Searching among crystals of space group P3m1 for a chosen mean nearest-neighbour distance

We want a crystal with a mean nearest-neighbour distance of 2.0281 Å, to within 0.0400 Å, from a list of 10 crystals of space group P3m1. The calculations, with MACE-MPA-0 in MACE, go one candidate at a time. The mean atomic mass needs no new calculation, since it is known for every candidate. Here it is.

```
candidate  mean atomic mass (u)
MgZn2CdO4                 41.43
HfSi3O8                   32.56
LiAlO2                    16.48
Mg6TeSeS4                 40.05
Fe2CoNi                   57.33
MgCd2Te3                 105.32
LiYSeO                    47.70
AlGa5P6                   46.79
NbWMo                    124.23
CaGaSnH                   57.38
```

Earlier results for crystals of space group P3m1 show that those with a higher mean atomic mass mostly have a larger mean nearest-neighbour distance as well. This trend guides the choice among the candidates.

For LiYSeO, tried first, the mean nearest-neighbour distance is 2.1854 Å. Too high, so we move to a lower mean atomic mass. The choice is HfSi3O8, whose mean atomic mass is 32.56 u, and its result is 1.6452 Å. Following a straight line through the latest pair of results gives a mean atomic mass of about 43.29 u. At 41.43 u, MgZn2CdO4 is the closest candidate left, and it gives 2.0190 Å. This is close enough to the target of 2.0281 Å, so this crystal is the one the search was looking for, found after three runs.